We have 8 crystals of two elements and want one whose Fermi velocity is 3.4 ×10⁵ m/s, plus or minus 0.3 ×10⁵ m/s. One candidate at a time, we calculate it with LDA+SOC in VASP 6.6.1. We took the structures as relaxed with PBEsol and then ran the calculations on them.

We start with the mean atomic mass, which is known for all of them.

| candidate | structure | mean atomic mass (u) |
|---|---|---|
| NaSb | P4/mmm | 72 |
| AuW | CsCl type | 190 |
| IrW | CsCl type | 188 |
| CuW | CsCl type | 124 |
| NaP | P4/mmm | 27 |
| NaSn | P4/mmm | 71 |
| NaBi | P4/mmm | 116 |
| AgW | CsCl type | 146 |

The choice is guided by earlier results for crystals of two elements, in which a higher mean atomic mass mostly came with a lower Fermi velocity.

We start with NaSb, and its Fermi velocity comes out at 10.9 ×10⁵ m/s. Since that's too high, we look for a higher mean atomic mass. For AuW the mean atomic mass is 190 u, and the result is 3.2 ×10⁵ m/s. That is within the tolerance, so this crystal is the one we were looking for, found after two runs.